### Biaxial strain in the (010) plane as a control parameter for the in-plane stress of TaMo3Se8 (Imm2)

For TaMo3Se8 (Imm2), the biaxial strain in the (010) plane is sought at which the in-plane stress comes to -1.22 GPa, with a tolerance of 0.20 GPa. The runs are PBE+D3(BJ) calculations performed in VASP 6.6.1. The set of settings at which runs are possible is limited to -1, -0.5, +0.5 and +1 %.

Starting at +1 %, the calculation returns 2.06 GPa. The current value is too high. It is known that more stretching needs more tensile stress. The search therefore moves to -0.5 %, which yields -1.09 GPa. This run satisfies the target of -1.22 GPa: -0.5 % gives -1.09 GPa. The search required two runs.